**Candidate search for a specified elastic constant C33 among crystals that contain oxygen**

Calculations with r2SCAN in VASP were run on one candidate at a time to find which of 11 crystals that contain oxygen had an elastic constant C33 of 255.7 GPa, within 20.0 GPa.

The following values of volume per atom, one per candidate, came from earlier calculations.

| candidate | volume per atom (Å³) |
|---|---|
| InAgO (P4/mmm) | 17.411 |
| GaCuO2 (R-3m) | 10.975 |
| RbIO3 (R3m) | 18.562 |
| TiO2 (P6_222) | 19.791 |
| ScAlO3 (R3c) | 9.772 |
| InO (I4/mmm) | 18.302 |
| CaHgO2 (R-3m) | 17.460 |
| SiO2 (P4_12_12) | 14.389 |
| TlCuO2 (P-4m2) | 14.315 |
| MgHfO3 (R3m) | 13.762 |
| VO2 (rutile) | 9.763 |

Earlier results for crystals that contain oxygen showed that those with a larger volume per atom mostly had a lower elastic constant C33. This guided the choice of candidates.

TiO2 was calculated first and gave 114.0 GPa.

Being too low, the value called for a crystal with a smaller volume per atom. CaHgO2, at 17.460 Å³, was chosen and gave 263.6 GPa.

Its result lay close enough to the target of 255.7 GPa, so this was the crystal that was looked for.